Which of the crystals that contain barium meets a set entropy at 298 K

The target was an entropy at 298 K of 32.25 J/(K·mol of atoms), within 0.80 J/(K·mol of atoms), among 11 crystals that contain barium. Calculations used PET-OMAD-S in UPET, one candidate at a time. Earlier calculations had already given the mean nearest-neighbour distance for every candidate. These values are shown in the table.

<table>
<tr><th>candidate</th><th>structure</th><th>mean nearest-neighbour distance (Å)</th></tr>
<tr><td>BaCu2Se2</td><td>I4/mmm</td><td>2.647</td></tr>
<tr><td>Ba3SrTe4</td><td>Pm-3m</td><td>3.436</td></tr>
<tr><td>Ba2Mg4Sb3As</td><td>Cm</td><td>2.915</td></tr>
<tr><td>BaPb</td><td>Cmcm</td><td>3.368</td></tr>
<tr><td>Ba2CuBrO2</td><td>R-3m</td><td>2.317</td></tr>
<tr><td>BaMg2SbAs</td><td>C2/m</td><td>2.873</td></tr>
<tr><td>BaAgAs</td><td>P6_3/mmc</td><td>2.910</td></tr>
<tr><td>Ba3SrF8</td><td>Pm-3m</td><td>2.570</td></tr>
<tr><td>Ba2HfO4</td><td>I4/mmm</td><td>2.237</td></tr>
<tr><td>BaPd</td><td>Cmcm</td><td>3.033</td></tr>
<tr><td>BaMg2</td><td>P6_3/mmc</td><td>3.376</td></tr>
</table>

Earlier results for crystals that contain barium showed that those with a larger mean nearest-neighbour distance mostly had a higher entropy at 298 K. This trend guided the choice of candidates.

The first calculation, for BaMg2SbAs, returned 37.49 J/(K·mol of atoms).

Too high. A smaller mean nearest-neighbour distance was sought, and Ba3SrF8, at 2.570 Å, gave 31.74 J/(K·mol of atoms).

This crystal met the target, so the search stopped here.